The question to be answered is which of 9 crystals with the wurtzite structure has a bulk modulus of 54 GPa, within 4 GPa. The bulk modulus is calculated for one candidate at a time with PBE+D3(BJ) in GPAW.

The formation energy of each candidate is known from earlier calculations and is listed in the table below.

| candidate | formation energy (eV/atom) |
|---|---|
| CuI | -0.2820 |
| CdS | -0.6997 |
| BN | -1.2617 |
| ZnSe | -0.6539 |
| CuBr | -0.3155 |
| InN | 0.0218 |
| CuCl | -0.3960 |
| ZnO | -1.4294 |
| CdTe | -0.3491 |

The selection is guided by earlier results for crystals with the wurtzite structure, in which a higher formation energy mostly accompanies a lower bulk modulus.

The first candidate is CuI, and its bulk modulus is found to be 46 GPa. A value below the target calls for a crystal with a lower formation energy. The choice falls on CuBr (-0.3155 eV/atom), which yields 51 GPa. This result is within the tolerance of the target, so the search among the crystals is complete.